My aim was to find the biaxial strain in the (10-10) plane for which the band gap of Li2WGeO6 (R-3) comes to 2.544 eV with an accuracy of 0.020 eV. I did this with PBE in Quantum ESPRESSO. Runs were possible only at 0, +1.2, +2.4 and +3.6 %, so I had to choose from these values.

At 0 %, where I began, the value came out as 2.670 eV. Since I had started at one end of the range and the result was too high, I could only move in one direction. I chose +1.2 % next, and it gave 2.555 eV. That is close enough to the target of 2.544 eV, and the search ended after two runs.